Search over biaxial strain in the (001) plane for Ru2Br3Cl3 (Pm), target density 4.680 g/cm³ within 0.005 g/cm³, using PBE+D3(BJ) in the unnamed code. Only -0.5, 0, +0.5 and +1 % are available as settings.

Run 1, at 0 %, gives 4.647 g/cm³.

The value is too low. Since stretching a crystal usually lowers its density, the next setting is -0.5 %, which gives 4.679 g/cm³.

This is within tolerance, and the search ends after two runs.